# Selecting a crystal from crystals that contain tin by its band gap

This search looks among 14 crystals that contain tin for one whose band gap equals 1.68 eV, within 0.10 eV. Candidates are calculated one after the other with PBEsol in GPAW. The crystal structures used here were relaxed beforehand with PBE. The search is guided by the mean atomic mass, which is known for each candidate and listed here.

| candidate | mean atomic mass (u) |
|---|---|
| Si2GeSnO8 (P1) | 31.3 |
| CoCu2Sn (Cmcm) | 76.2 |
| Ca2TiSnO6 (Amm2) | 34.3 |
| SnSiO4 (P6_3mc) | 35.1 |
| CuSn2 (I4/mmm) | 100.3 |
| Si3Sn (Pmn2_1) | 50.7 |
| CsRbSnBr2Cl4 (I-4m2) | 71.0 |
| MgCuSn (half-Heusler) | 68.9 |
| TiSn3O8 (Immm) | 44.3 |
| Hf3GeSn2N8 (Pm) | 68.4 |
| Si5Sn2C (R3m) | 48.7 |
| Sn4Te2SeS (P2/m) | 105.1 |
| HfSnSe4 (Imma) | 102.2 |
| Ca4SnPbO8 (P2/m) | 43.9 |

Earlier results for crystals that contain tin show that those with a higher mean atomic mass mostly have a smaller band gap. The next candidate is chosen with this in mind.

1. Starting with Si5Sn2C, the calculated band gap is 0.00 eV.
2. Because the value is too low, the search turns to Ca2TiSnO6, which has a lower mean atomic mass (34.3 u). The calculation gives 2.50 eV.
3. From the last two points, a straight line predicts a mean atomic mass of roughly 39.0 u. The nearest remaining crystal is SnSiO4, with 35.1 u. It yields 2.75 eV.
4. The result for SnSiO4 moved away from the target, against the rule of thumb, so the mean atomic mass is not all that decides the outcome. The search continues. To bring the value down, the next candidate should have a higher mean atomic mass. The choice is TiSn3O8, at 44.3 u, which gives 1.62 eV.

With this result inside the tolerance, the crystal is identified, and the workflow stops after four runs.